**Which of the crystals that contain zinc has the wanted density**

Among 11 crystals that contain zinc, which one has a density of 6.6 g/cm³, within 0.1 g/cm³? To answer this, we calculate the density with PBEsol in the unnamed plane-wave code, one candidate after another. The table gives the mean atomic mass of each candidate. These values are known in advance.

| candidate | mean atomic mass (u) |
|---|---|
| LaZn3 (Cu3Au type) | 83.8 |
| ZnSnP2 (P-4m2) | 61.5 |
| Mg5ZnS6 (P4/mmm) | 31.6 |
| MgZnO2 (C2/c) | 30.4 |
| Zn3In3AsP2Te3 (Cm) | 88.4 |
| Sr2Mn2ZnPb3 (I4mm) | 121.5 |
| ZnCu2GeTeSe3 (P1) | 78.7 |
| ZnTlAsSe (R3m) | 105.9 |
| HfZn3AlGa2 (P1) | 77.3 |
| ZnAgN (P6_3/mmc) | 62.4 |
| Li4NbZn3O8 (R-3m) | 27.8 |

We draw on earlier results for crystals that contain zinc. In these, a higher mean atomic mass usually comes with a higher density. The search is guided accordingly.

The first candidate is Sr2Mn2ZnPb3. Its density comes out as 7.4 g/cm³. The result lies above the target. We therefore turn to a crystal with a lower mean atomic mass: ZnTlAsSe, at 105.9 u. Its value is 6.6 g/cm³. This is the crystal we were looking for.